The aim was to find which of 10 crystals of space group P2_1/m had a band gap of 5.162 eV, within 0.200 eV. The band gap was calculated with PBEsol in VASP for one candidate at a time. Previously calculated values of the mean nearest-neighbour distance for the candidates were as follows.

```
candidate  mean nearest-neighbour distance (Å)
PbTeO3                                  2.0243
Cu2SO                                   2.1864
HfMoS3                                  2.4491
NaClO3                                  1.6891
LaCN2Cl                                 1.8438
HfSiO4                                  1.7374
ZrTiS4                                  2.4659
ZrTiSe4                                 2.6042
ZrSiO4                                  1.7402
Ag3PbP7                                 2.3065
```

The choice of candidates was guided by earlier results for crystals of space group P2_1/m, in which the band gap was mostly smaller where the mean nearest-neighbour distance was larger.

1. For HfSiO4, the first candidate, the calculated band gap was 4.622 eV.
2. Being too low, the result led to the choice of NaClO3, a crystal with a smaller mean nearest-neighbour distance of 1.6891 Å, which yielded 5.082 eV.

The value agreed with the target of 5.162 eV, so this crystal was taken as the one sought.